Let's find which biaxial strain in the (001) plane brings the mean nearest-neighbour distance of Si11C (Pm) to 2.2107 Å, within 0.0010 Å. The calculations use r2SCAN in VASP. We can only run the calculation at a fixed set of settings, namely -1, -0.5, 0, +0.5 and +1 %.

At 0 %, the first calculation comes out at 2.2006 Å. The value so far is too low. We know that stretching a crystal usually moves its atoms apart, so the next setting should lie on the side that corrects this. That points to +0.5 %, which gives 2.2057 Å. Using a straight line through the two latest runs, we'd expect the target at about +0.99 %. We run the nearest setting, +1 %, and get 2.2110 Å. That meets the target of 2.2107 Å within the tolerance. The search took three runs in total.